Selection of a crystal with a given electron affinity from films with (110) faces

Objective: identify which of 13 films with (110) faces has an electron affinity of 3.77 eV, within 0.08 eV. The electron affinity is calculated for one candidate at a time with PBEsol in SIESTA 5.4.2.

Earlier calculations give the following values of band gap for the candidates.

| candidate | crystal structure | film | band gap (eV) |
|---|---|---|---|
| Sn(110) | diamond | 9.3 Å, H-capped | 0.518 |
| Na2PtH6(110) | Fm-3m | 10.2 Å | 3.531 |
| GaAlN2(110) | P4/mmm | 6.2 Å | 0.401 |
| Sc2GaN3(110) | I4/mmm | 8.8 Å | 1.040 |
| GaBi(110) | zinc blende | 9.0 Å | 0.154 |
| HgS(110) | zinc blende | 22.9 Å | 0.268 |
| MgTe2(110) | Pa-3 | 7.4 Å | 0.839 |
| SnC(110) | zinc blende | 9.0 Å, H-capped | 1.752 |
| KCl(110) | CsCl type | 13.2 Å | 4.723 |
| MgZnO2(110) | P4/mmm | 12.6 Å | 1.513 |
| Mg2ZnCdO4(110) | P4mm | 11.0 Å | 1.122 |
| Na2Se3(110) | Cmc2_1 | 17.3 Å | 0.705 |
| CsTlICl(110) | P4mm | 10.2 Å | 2.823 |

Among films with (110) faces, a larger band gap has mostly gone with a smaller electron affinity in earlier results. The next candidate is chosen on this basis. Candidate 1: MgZnO2(110). Calculated electron affinity: 2.93 eV. Since the value falls short of the target, the search moves to a smaller band gap. Sn(110), at 0.518 eV, gives 3.94 eV. Linear estimate: target at band gap ≈ 0.685 eV. Nearest remaining candidate: Na2Se3(110), band gap 0.705 eV. Result: 3.96 eV. Contrary to the guiding assumption, Na2Se3(110) gives a value further from the target. Band gap alone does not account for the result. Further candidates are calculated. Since the value exceeds the target, the search moves to a larger band gap. MgTe2(110), at 0.839 eV, gives 3.84 eV. The value lies within the tolerance around the target of 3.77 eV, so this crystal is the one sought.